### The share of Ga replaced by In at which Ga2TeS2 (I4_1md) reaches a chosen maximum zone-centre vibration frequency

The maximum zone-centre vibration frequency of Ga2TeS2 (I4_1md) depends on the share of Ga replaced by In, and the task is to find the setting at which it equals 349.6 cm⁻¹ within 3.0 cm⁻¹. All calculations use r2SCAN in the unnamed code. The calculations are possible at the settings 0, 25, 50, 75 and 100 % and at no others.

The search begins at 0 %, where the result is 384.4 cm⁻¹. With the first run at an extreme setting and its value too high, all remaining choices lay on one side. Of these, 50 % was taken next. Its result was 366.1 cm⁻¹. A linear estimate from the last two points puts the target at roughly 95 %. The next run is therefore made at 100 %, the nearest available setting, and gives 343.1 cm⁻¹. A straight line through the last two results reaches the target at about 86 %. The nearest available setting is 75 %, which gives 357.2 cm⁻¹. Between the neighbouring settings 75 % and 100 %, the result passes through the target of 349.6 cm⁻¹, but neither setting itself lies within the tolerance. A straight line between their results suggests the target would be reached at about 88 %. The closest actual result is that of 100 %, namely 343.1 cm⁻¹.